Using PBEsol in Quantum ESPRESSO 7.5, candidates from 11 crystals of space group I-4m2 are calculated one after the other until one has a minimum direct gap within 0.1 eV of 3.5 eV. Relaxation of the structures was done separately, with PBE, ahead of these runs.

The mean atomic mass of each candidate is already known and is listed below.

| candidate | mean atomic mass (u) |
|---|---|
| SiGe4 | 63.7 |
| AlIn2As2P | 72.9 |
| Al2Ga3Sb5 | 87.2 |
| Al3Ga2Sb5 | 82.9 |
| ZrHfTi2O8 | 41.1 |
| ZrTiO4 | 33.8 |
| HfTiSi2O8 | 34.2 |
| Al3Ga2As5 | 59.5 |
| ZrSiO4 | 30.6 |
| Ga5As2P3 | 59.1 |
| Si2Sn | 58.3 |

Previous data on crystals of space group I-4m2 link a higher mean atomic mass to a smaller minimum direct gap in most cases, and that steers which candidate comes next.

Si2Sn is calculated first and gives 0.3 eV.

Since this falls short, a candidate with a lower mean atomic mass is chosen: ZrSiO4 (30.6 u), which returns 3.4 eV.

Close enough to 3.5 eV. This crystal is the one, found after two runs.